We want to find the biaxial strain in the (0001) plane at which Mg2SiGeO6 (R3) attains a band gap of 5.27 eV, to within 0.03 eV. This is done with a series of calculations using PBEsol in Quantum ESPRESSO. A run is possible at each of -3.6, -2.4, -1.2 and 0 %, and these are the only settings we can use.

The search opens with a run at 0 %, and the result is 4.68 eV.
An extreme setting was used for the first run, and the value it produced is too low. This leaves settings on one side only, and the natural next step is -2.4 %. That run gives 5.12 eV.
The linear estimate based on the two most recent runs is about -3.2 %. Since -3.6 % is the nearest setting available, we calculate there and find 5.29 eV.
This lies within the tolerance of the target, so the search ends here.